### Which of the crystals that contain molybdenum reaches a target maximum zone-centre phonon frequency without LO shift

We search 13 crystals that contain molybdenum for one with a maximum zone-centre phonon frequency without LO shift of 203.9 cm⁻¹ within 20.0 cm⁻¹, calculating the maximum zone-centre phonon frequency without LO shift with PET-MAD-S 1.6 in UPET 0.3.1 for one candidate at a time.

The following table gives the mean nearest-neighbour distance of each candidate as obtained in earlier calculations.

| candidate | mean nearest-neighbour distance (Å) |
|---|---|
| TiTaMo2 (P2/m) | 2.7259 |
| Nb3Mo (Fm-3m) | 2.8311 |
| ZrMoCN (R3m) | 2.2101 |
| NbMoAs2 (P2_1/m) | 2.5443 |
| MoTeSe (Pmn2_1) | 2.5708 |
| Ti3Al2Mo3C4 (P-3m1) | 2.2188 |
| VWMoSi6 (Fmm2) | 2.5594 |
| HfTa2MoC4 (R3m) | 2.2245 |
| TaMoN2 (P-6m2) | 2.1897 |
| ZrTa2Mo3C6 (P2/m) | 2.1806 |
| W6Mo (C2/m) | 2.7406 |
| WMoBiP3 (Cm) | 2.4189 |
| MoTe2Se9 (Cmmm) | 2.5009 |

For crystals that contain molybdenum, earlier results link a larger mean nearest-neighbour distance to a lower maximum zone-centre phonon frequency without LO shift in most cases, which directs the search. The first candidate, MoTe2Se9, gives 297.4 cm⁻¹. Since the result is too high, the next candidate has a larger mean nearest-neighbour distance. For VWMoSi6 (2.5594 Å), we obtain 453.5 cm⁻¹. The result for VWMoSi6 moves away from the target, against the rule of thumb, so mean nearest-neighbour distance alone does not determine the outcome. We continue the search. To bring the value down, we select Nb3Mo, whose mean nearest-neighbour distance of 2.8311 Å is larger, and obtain 202.5 cm⁻¹. The result identifies this crystal as the one sought.